Using HSE06 in the unnamed plane-wave code, we determine the shear strain between [0001] and [1-100] at which ZnTe (P6_422) attains a mean nearest-neighbour distance of 2.6826 Å, to within 0.0020 Å. We compute this quantity only at 0, +2.25, +4.5 and +6.75 %.

Starting at +4.5 %, we obtain a value of 2.6702 Å.

This lies below the target, and one point cannot show how the value changes, so a second run follows at +2.25 %. It gives 2.6840 Å.

This run satisfies the tolerance and completes the search.